### Selection from crystals of space group P4/mmm by mean nearest-neighbour distance

Among 8 crystals of space group P4/mmm, a mean nearest-neighbour distance of 2.19 Å (tolerance 0.02 Å) is sought. Each candidate is calculated in turn with PET-OMat-S using UPET 0.3.1.

The following table gives the known mean atomic mass of every candidate.

| candidate | mean atomic mass (u) |
|---|---|
| Sr2MnHgO4 | 61.8 |
| ZrGa5Co | 71.3 |
| MnFePt2 | 125.2 |
| ZnCu | 64.5 |
| HfGeO4 | 52.5 |
| Sc2SnPbO6 | 51.2 |
| Al7Cu2Ru5 | 58.7 |
| PbSnS2 | 97.5 |

For crystals of space group P4/mmm, previous results link a higher mean atomic mass to a larger mean nearest-neighbour distance in most cases, which informs the next choice.

Run 1 is Al7Cu2Ru5. Its mean nearest-neighbour distance is 2.58 Å. Since the value is above the target, a candidate with a lower mean atomic mass follows: Sc2SnPbO6, at 51.2 u. Result: 2.20 Å. This is the crystal sought, and the search ends.